**NiBr2 (R-3m): biaxial strain in the (0001) plane for a specified mean nearest-neighbour distance**

Task: find the biaxial strain in the (0001) plane at which the mean nearest-neighbour distance of NiBr2 (R-3m) reaches 2.507 Å, within 0.001 Å. Calculations with CHGNet 0.3.0+D3(BJ) in the chgnet package answer this. Runs are possible only at 0, +0.8, +1.6 and +2.4 %.

The first run, at 0 %, gives 2.502 Å. The current value is too low, and stretching a crystal usually moves its atoms apart. The search therefore moves to +1.6 %. The result there is 2.512 Å. From a straight line through the last two points, the target lies near +0.80 %. At +0.8 %, the nearest setting, the result is 2.507 Å. That meets the target within the tolerance. The search stops here after three runs.

The table below lists all runs described above, in the order in which they were made.

```
strain (%),mean nearest-neighbour distance (Å)
0,2.502
1.6,2.512
0.8,2.507
```